Biaxial strain in the (0001) plane required for a target strain normal to the plane in MoN (P6_3/mmc)

For MoN (P6_3/mmc), the biaxial strain in the (0001) plane giving a strain normal to the plane of -0.6 %, within 0.1 %, is located through PBEsol calculations in VASP. Permitted settings for the runs are -2, -1, +1 and +2 %. Intermediate values are not available.

At +2 %, the result is -1.1 %. A crystal that is stretched in a plane usually gets thinner across it. As the value is too low, -1 % is the next setting to try. It gives 0.5 %. A straight line through the last two runs reaches the target near +1.1 %. The nearest available setting, +1 %, gives -0.5 %. That meets the target within the tolerance. The search stops here after three runs.